# Screening crystals with the cubic perovskite structure by minimum direct gap

Problem: which of 10 crystals with the cubic perovskite structure has a minimum direct gap of 7.145 eV, within 0.200 eV? The minimum direct gap is calculated with r2SCAN in VASP, one candidate at a time. The crystal structures were relaxed beforehand with another method, PBEsol. Already available for every candidate is its mean atomic mass:

| candidate | mean atomic mass (u) |
|---|---|
| SrHfO3 | 62.8 |
| BaZrO3 | 55.3 |
| KCaF3 | 27.2 |
| LiMgF3 | 17.6 |
| PbZrO3 | 69.3 |
| SnPbO3 | 74.8 |
| LaAlO3 | 42.8 |
| CsSnI3 | 126.5 |
| HfPbO3 | 86.7 |
| KTaO3 | 53.6 |

Earlier results for crystals with the cubic perovskite structure show that those with a higher mean atomic mass mostly have a smaller minimum direct gap. This guides the choice of the next candidate.

The search begins with LaAlO3, which gives 4.146 eV.

To bring the value up, LiMgF3 is taken next, since its mean atomic mass is lower (17.6 u). The result is 7.329 eV.

The search therefore ends here, after two runs, with the crystal that reaches 7.145 eV.